Finding a crystal with a given shear modulus among crystals of space group P-3m1 that contain antimony

Here is a search problem. Which of these 13 crystals of space group P-3m1 that contain antimony has a shear modulus of 30.5 GPa to within 0.5 GPa? We answer it with UPET at the PET-OMAD-S level, one candidate after another.

We start from the mean nearest-neighbour distance of the candidates, which earlier calculations provide:

| candidate | mean nearest-neighbour distance (Å) |
|---|---|
| CaCd2Sb2 | 2.93 |
| SrCd2Sb2 | 2.96 |
| In6Sb5P | 2.94 |
| GeSn3Sb4 | 2.99 |
| Ge3SnSb4 | 2.89 |
| CuPdSb2 | 2.67 |
| ZrCu2Sb2 | 2.58 |
| CaMg2Sb2 | 2.91 |
| SrMg2Sb2 | 2.96 |
| Al2SbAs | 2.70 |
| Nb2BiSbS4 | 2.54 |
| NiCuSb2 | 2.57 |
| BaMg2Sb2 | 3.00 |

Earlier results for crystals of space group P-3m1 that contain antimony show that those with a larger mean nearest-neighbour distance mostly have a lower shear modulus. We use this to guide the choice. We start with CaMg2Sb2, which gives 26.6 GPa. This is too low, so a crystal with a smaller mean nearest-neighbour distance is chosen next: Al2SbAs, with a mean nearest-neighbour distance of 2.70 Å. It gives 27.8 GPa. Since the result is too low, ZrCu2Sb2 comes next. Its mean nearest-neighbour distance of 2.58 Å is smaller. The calculation gives 30.3 GPa. This crystal fits the target, and the search is done.